The task is to identify, among 10 crystals of space group Pmn2_1, one with a minimum optical phonon frequency of 64.50 cm⁻¹ within 2.00 cm⁻¹. Calculations with PBE in CP2K 2026.2 are carried out for one candidate at a time. The table below records the mean nearest-neighbour distance of the candidates, taken from earlier calculations.

| candidate | mean nearest-neighbour distance (Å) |
|---|---|
| InAlN2 | 1.9659 |
| Al2SbAs | 2.5362 |
| NiPdGe2 | 2.4512 |
| Al2AsN | 2.0444 |
| Pt2SiGe | 2.4839 |
| AlInAsP | 2.4827 |
| AlNiPdBi | 2.6080 |
| Pd2SiGe | 2.5019 |
| Ru2SiGe | 2.4765 |
| Si3Ge | 2.3781 |

For crystals of space group Pmn2_1, a larger mean nearest-neighbour distance has mostly been accompanied by a lower minimum optical phonon frequency in earlier results. This relation is used to direct the search. The search started from Ru2SiGe, for which the calculated minimum optical phonon frequency is 119.54 cm⁻¹. Because the result is too high, a candidate with a larger mean nearest-neighbour distance followed, namely AlNiPdBi with 2.6080 Å. The calculated value is 55.09 cm⁻¹. Joining the last two results by a straight line gives a mean nearest-neighbour distance of about 2.5888 Å for the target. Among those left, Al2SbAs (2.5362 Å) is nearest, and its result was 63.47 cm⁻¹. This crystal is therefore the one sought, and the search is concluded after three runs.